## Finding the strain along [1-100] under uniaxial stress that gives SiC (P3m1) a set volume per atom

Goal: a volume per atom of 10.60 Å³ ± 0.02 Å³ for SiC (P3m1), by varying the strain along [1-100] under uniaxial stress. Calculations: PBE, VASP 6.6.1. The available settings are -1, 0, +1 and +2 %, and no others.

A first run at 0 % yields 10.50 Å³.

The value is too low. Since stretching a crystal usually gives it more volume, the next setting is +2 %, which gives 10.65 Å³.

A linear estimate puts the target at about +1.3 %, so +1 % is next and gives 10.57 Å³.

Result: no setting found. 10.60 Å³ falls between the values for +1 % and +2 %. Closest: +1 % (10.57 Å³). Straight-line estimate: about +1.4 %.